For MgZn4S5 (I-4), the thickness of a film with (100) faces is sought that yields a band gap of 1.738 eV, with a tolerance of 0.030 eV. Answers are obtained from PBEsol calculations carried out with VASP. In the present work, only the settings 4.3, 8.6, 12.8 and 17.1 Å were accessible to calculation.

A first calculation is made at 12.8 Å, giving 1.650 eV.

This value is too low, and since a single run does not indicate the direction of change, a second run is made at 4.3 Å. It gives 2.172 eV.

The target lies between the results at 4.3 Å and 12.8 Å, so the next run is made at 8.6 Å, between them. It gives 1.726 eV.

This value lies within the tolerance, and the search therefore ends after three runs.